Screening crystals that contain zinc for a specified effective hole mass

Using WC in SIESTA 5.4.2, we calculate the effective hole mass of 14 crystals that contain zinc one after the other until one reaches 0.52 mₑ within 0.04 mₑ.

For each candidate, the minimum direct gap is already known from previous calculations. The table collects these values.

| candidate | structure | minimum direct gap (eV) |
|---|---|---|
| Mg3Zn3Cd2O8 | Cm | 0.625 |
| ZnAlPSe | R3m | 2.123 |
| Zn3Be2Se2S3 | R3m | 2.156 |
| ZnGeO2 | Pmc2_1 | 1.984 |
| ZnHgS2 | P6_3mc | 0.491 |
| ZnO | wurtzite | 0.904 |
| ScZn2Al3O8 | R-3m | 3.665 |
| Zn3CdO4 | Amm2 | 0.395 |
| Zn3GaInO6 | R3m | 1.095 |
| ZnPbSeS | R3m | 1.558 |
| MgZn2CdTe4 | P3m1 | 0.979 |
| Zn5Se4S | R3m | 1.428 |
| Zn8Se3S5 | P3m1 | 1.563 |
| ZnSiN2 | Pna2_1 | 3.805 |

For crystals that contain zinc, previous results indicate that minimum direct gap and effective hole mass mostly rise together, so that a larger minimum direct gap points to a larger effective hole mass. This serves as a guide in the search.

The search starts with ZnAlPSe. Its effective hole mass is 0.30 mₑ.

Too low a value calls for a larger minimum direct gap. With 2.156 eV, Zn3Be2Se2S3 fits, and its calculation yields 0.46 mₑ.

The value lies below the target. We therefore choose ScZn2Al3O8, with a larger minimum direct gap of 3.665 eV, and obtain 1.35 mₑ.

After three runs, the search ends without a match. The results so far, together with the rule that guides the search, place the wanted crystal at a minimum direct gap between 2.156 eV and 3.665 eV, but none of the untried candidates falls in that range. The closest result belongs to Zn3Be2Se2S3, at 0.46 mₑ.